A bulk modulus of 82.5 GPa, within 1.0 GPa, is sought among 12 crystals of space group I2_12_12_1. Candidates are calculated one after another with PBEsol in GPAW 26.7.0. For each candidate, the mean nearest-neighbour distance was calculated earlier. These values appear below.

```
candidate,mean nearest-neighbour distance (Å)
BeGeAsP,2.23
MgGeAsP,2.42
LiInSeS,2.47
MgGeSbAs,2.55
MgSnAsP,2.55
ZnSiAsP,2.32
Si2GeC,2.06
AlGaBiAs,2.54
CdSnAsP,2.56
ZnSnAsP,2.43
ZnGeAsP,2.37
AlGaSbAs,2.52
```

Earlier results for crystals of space group I2_12_12_1 show that those with a larger mean nearest-neighbour distance mostly have a lower bulk modulus. This trend guided the choice of candidates.

The first candidate is CdSnAsP. Its bulk modulus is 60.1 GPa.

The value is too low. The search moves to a smaller mean nearest-neighbour distance. MgGeAsP, with 2.42 Å, gives 62.9 GPa.

This is too low. A crystal with a smaller mean nearest-neighbour distance is next. This is BeGeAsP, with a mean nearest-neighbour distance of 2.23 Å. It gives 82.8 GPa.

This crystal is the one sought. The search needed three runs in total.